### Finding the pressure at which CdS (P6_3mc) attains a chosen density

At what pressure does CdS (P6_3mc) reach a density of 5.167 g/cm³, within 0.020 g/cm³? I addressed this with a series of Stillinger-Weber calculations in LAMMPS 22 Jul 2025. Calculations can be carried out only at the following settings: 0, 1.5, 3 and 4.5 GPa.

My first run used 0 GPa and gave a value of 4.831 g/cm³. It is known that pressure raises the density. As my value so far was too low, I moved to 1.5 GPa, where the calculation gave 4.947 g/cm³. The last two runs, joined by a straight line, point to about 4.3 GPa. At 4.5 GPa, the closest available setting, I obtained 5.165 g/cm³. This is close enough to 5.167 g/cm³ to fall within the tolerance, so no further runs were needed.

The complete sequence of runs described above is listed in the following table.

```
pressure (GPa),density (g/cm³)
0,4.831
1.5,4.947
4.5,5.165
```